We seek, among 8 crystals that contain tantalum, one with a density of states near the Fermi level of 0.19 states/eV per atom (tolerance 0.01 states/eV per atom). Candidates are calculated one by one with HSEsol in the unnamed code. Before these calculations, the structures were relaxed with PBEsol.

The candidates are listed below with their mean atomic mass, which is known beforehand.

```
candidate        mean atomic mass (u)
TaNbRuN3 (Amm2)                 69.49
TiTaSiC3 (Imm2)                 48.82
TaNb7 (I4/mmm)                 103.91
TiTaNbN3 (Amm2)                 60.62
TiTaNbC3 (Imm2)                 59.63
TiTa3N4 (P-6m2)                 80.84
TaNbVN3 (Amm2)                  61.14
TiTaVC3 (Imm2)                  52.63
```

In earlier results for crystals that contain tantalum, the mean atomic mass and density of states near the Fermi level mostly rise together, a higher mean atomic mass going with a higher density of states near the Fermi level. This shapes the choice. We begin with TiTaNbN3, which gives 0.36 states/eV per atom. The value is too high. Moving to a lower mean atomic mass, TiTaSiC3 (48.82 u) gives 0.19 states/eV per atom. This crystal therefore meets the requirement, which ends the search.